The question was at which biaxial strain in the (001) plane the volume per atom of CsI (rock salt) reached 60.2 Å³, within 0.3 Å³. We answered it with LAK calculations in VASP. We could run the calculations at -3, -1.5, 0, +1.5 and +3 % and at no other settings.

At 0 %, the first run gave 58.4 Å³. So far the result was too low. It is known that stretching a crystal usually gives it more volume. That pointed to +3 % as the next setting. The run gave 61.6 Å³. A linear estimate put the target at about +1.7 %. The next run used +1.5 %, the nearest setting. Result: 60.0 Å³. This was within the tolerance. The search stopped.

All runs described above are collected here, in the order in which they were done.

\begin{tabular}{lr}
\hline
strain (\%) & volume per atom (Å³) \\
\hline
0 & 58.4 \\
3 & 61.6 \\
1.5 & 60.0 \\
\hline
\end{tabular}